Calculations with PET-OMat-S in UPET are used to determine the biaxial strain in the (001) plane at which SnPbSeS (Pmm2) has a density of 6.52 g/cm³, within 0.01 g/cm³. Calculations are available only at -2.25, -1.5, -0.75 and 0 %, so the question can be answered only for these settings.

The search begins at 0 %, where the result is 6.43 g/cm³.

As the result is too low and stretching a crystal usually lowers its density, the search moves to −0.75 %. That run gives 6.48 g/cm³.

According to a linear estimate from the last two runs, the target lies at about −1.35 %. A run at the nearest available setting, −1.5 %, gives 6.52 g/cm³.

The result is close enough to the target value of 6.52 g/cm³, so the search ends after three runs.